## Finding a crystal with a target volume per atom among crystals that contain sulfur

Which of 11 crystals that contain sulfur has a volume per atom of 19.196 Å³, within 0.200 Å³? The volume per atom is computed one candidate at a time with PBE in VASP. Candidates and their known mean atomic mass:

```
candidate   structure  mean atomic mass (u)
Zn2Hg2SeS3       Pmm2                  88.4
ZrGeS3O          Amm2                  46.0
Na2LiSb3S6       P2/m                  50.9
Zn3CdTe2S2       Cmm2                  78.5
La3AgSnS7        P6_3                  72.3
NaLiTa2S6          R3                  58.4
ZnCd2S3          Imm2                  64.4
Y4PS3           Pm-3m                  60.3
LaGd3S6          P3m1                  80.3
LiS             P-62m                  19.5
Ga6SbPS4         C2/m                  58.3
```

For crystals that contain sulfur, previous calculations show mean atomic mass and volume per atom mostly rising together: a higher mean atomic mass, a larger volume per atom. The choice follows from that.

First candidate Y4PS3, result 21.501 Å³. Since the value is too high, the next candidate is ZrGeS3O, whose mean atomic mass is lower (46.0 u). Result: 18.968 Å³. A linear estimate from the last two points gives a mean atomic mass of about 47.3 u. Na2LiSb3S6 (50.9 u) is nearest and gives 21.208 Å³. The search stops here with no candidate found. Both the data so far and the guiding rule point to a mean atomic mass between 46.0 u and 50.9 u. No untried crystal has one in that range. The closest after three runs was the value for ZrGeS3O, 18.968 Å³.